The aim of this part of the work was to locate the pressure for which the lattice parameter a of ZnPt (P4/mmm) equals 2.825 Å within a tolerance of 0.002 Å. The calculations were carried out with PBEsol in VASP 6.6.1. Since runs are possible only at 0, 2.5, 5 and 7.5 GPa, the answer is restricted to these values.

The first calculation, at 5 GPa, gives 2.819 Å.
It is known that pressure usually shortens the lattice parameters. As the current result was too low, this pointed to 2.5 GPa as the next setting, and the run there gave 2.828 Å.
The target of 2.825 Å falls between the results obtained at 2.5 GPa and 5 GPa, which are neighbours among the available settings. Neither result is within the tolerance, however, and the search therefore found no setting. The closest is 2.5 GPa, which gave 2.828 Å, while linear interpolation puts the crossing at about 3.3 GPa.